The volume per atom of crystals of space group I4/mcm that contain gold: a screening study

This search looks among 9 crystals of space group I4/mcm that contain gold for a volume per atom of 20.15 Å³ within 0.40 Å³. Candidates are taken one by one, and each is calculated with PBEsol in VASP.

The table gives the known mean atomic mass of every candidate.

\begin{tabular}{lr}
\hline
candidate & mean atomic mass (u) \\
\hline
InAu2 & 170 \\
AuPb2 & 204 \\
Al2Au & 84 \\
AgAuF4 & 63 \\
Au2Sn & 171 \\
CuAu2 & 152 \\
AlAu2 & 140 \\
Na2Au & 81 \\
KAuF4 & 52 \\
\hline
\end{tabular}

Among crystals of space group I4/mcm that contain gold, a higher mean atomic mass has mostly gone with a larger volume per atom in earlier results. This guides which candidate to try next.

We start with Au2Sn, which gives 20.83 Å³. The result is too high. Going to a lower mean atomic mass leads us to InAu2 (mean atomic mass 170 u), with a result of 20.35 Å³. This crystal meets the target within the tolerance, and no further candidates need to be checked.